## Matching a prescribed minimum optical phonon frequency within a set of crystals of space group I-42m

One at a time, 11 crystals of space group I-42m are calculated with PBEsol in VASP until one gives a minimum optical phonon frequency of 81.1 cm⁻¹ within 8.0 cm⁻¹. For each candidate, the bulk modulus from earlier calculations is shown below.

| candidate | bulk modulus (GPa) |
|---|---|
| ZnCu2GeS4 | 85.76 |
| MgZn2CdS4 | 68.47 |
| LiAlCd2Te4 | 34.61 |
| Ga4SbAs3 | 64.20 |
| Al4SbAs3 | 66.71 |
| Rb2AlInSe4 | 23.38 |
| B4AsP3 | 162.18 |
| ZnCu2GeSe4 | 69.62 |
| ZnCu2GeTe4 | 55.64 |
| In4GeP2Te | 52.57 |
| BeAl2SiN4 | 210.95 |

Guided by earlier results for crystals of space group I-42m, in which a higher bulk modulus mostly accompanies a higher minimum optical phonon frequency, the search picks candidates accordingly.

The first candidate, B4AsP3, gives a minimum optical phonon frequency of 251.7 cm⁻¹.

Next is ZnCu2GeSe4, whose bulk modulus of 69.62 GPa is lower. Its result is 60.9 cm⁻¹.

The linear estimate for bulk modulus is about 79.42 GPa. Of the remaining candidates, ZnCu2GeS4 (85.76 GPa) is nearest and returns 80.5 cm⁻¹.

The result matches the target of 81.1 cm⁻¹, so this crystal is the one sought.